Calculations with PBEsol in VASP 6.6.1 were used to determine the biaxial strain in the (100) plane at which the maximum zone-centre phonon frequency without LO shift of GeSnTe2 (P4/mmm) reaches 97.8 cm⁻¹, within 0.6 cm⁻¹. No settings other than -1, 0, +1 and +2 % were considered in the calculations.

First, a run at 0 % is performed, giving 105.3 cm⁻¹. The value is too high. Since one run does not show which way to go, a second run is made at −1 %. It gives 114.9 cm⁻¹. The target is estimated at about +0.8 % by a straight line through the two latest runs. The nearest setting that can be used is +1 %, and it gives 99.1 cm⁻¹. Since the target was approached but not reached, the setting is moved further, to +2 %. This gives 96.2 cm⁻¹. No setting met the tolerance. The target 97.8 cm⁻¹ lies between the results for the neighbouring settings +1 % and +2 %, but neither result falls within the tolerance. The closest result, 99.1 cm⁻¹, was obtained with +1 %. A linear interpolation between the two results reaches the target at about +1.4 %.